Which of 15 crystals that contain nitrogen has a minimum direct gap of 3.087 eV within 0.200 eV? To answer this, the minimum direct gap was calculated candidate by candidate using TASK in GPAW. The structures used in these calculations had previously been relaxed with PBEsol.

For all candidates, the mean atomic mass is already known and is given in the following table.

| candidate | structure | mean atomic mass (u) |
|---|---|---|
| YAl7N8 | P3m1 | 24.4 |
| Si5GeN8 | I-4 | 23.2 |
| ScAl7N8 | P3m1 | 21.6 |
| HfGe5N8 | I-4 | 46.7 |
| Li3N | P6_3/mmc | 8.7 |
| Al2InN3 | Cc | 35.1 |
| Sc2AlN3 | I4/mmm | 26.5 |
| GaAlN2 | P-4m2 | 31.2 |
| GaN | wurtzite | 41.9 |
| Ge5SnN8 | I-4 | 42.4 |
| Mg2SiGeN4 | I-4 | 25.7 |
| YScInN3 | Imm2 | 48.5 |
| CaHfN2 | I4_1/amd | 61.6 |
| InN | wurtzite | 64.4 |
| Ca3SbN | Pm-3m | 51.2 |

Among crystals that contain nitrogen, a higher mean atomic mass has mostly gone with a smaller minimum direct gap in earlier results, and the selection was made accordingly. For Si5GeN8, the first candidate, the calculated minimum direct gap is 5.139 eV. Too high. Moving to a higher mean atomic mass, the next candidate is HfGe5N8 (46.7 u), which yields 2.507 eV. From a straight line through the previous two results, the target corresponds to a mean atomic mass of about 41.5 u. GaN, at 41.9 u, is nearest among those left. Its result is 3.142 eV. With this result within the tolerance, the search is complete. It required three runs.